### Controlling the volume per atom of CdGeP2 (I-42d) through the strain along [001] under uniaxial stress

The question addressed here was at which strain along [001] under uniaxial stress the volume per atom of CdGeP2 (I-42d) would equal 22.121 Å³ to within 0.005 Å³. It was answered with PBEsol calculations in the unnamed plane-wave code. The grid of settings comprised -1.5, -1, -0.5 and 0 % only.

The first run, at -0.5 %, gave 22.085 Å³. The run so far had given a value that was too low. The next setting, 0 %, was taken on the side indicated because stretching a crystal usually gives it more volume. It yielded 22.118 Å³. The search was thus concluded at 0 %, with a value of 22.118 Å³ after two runs.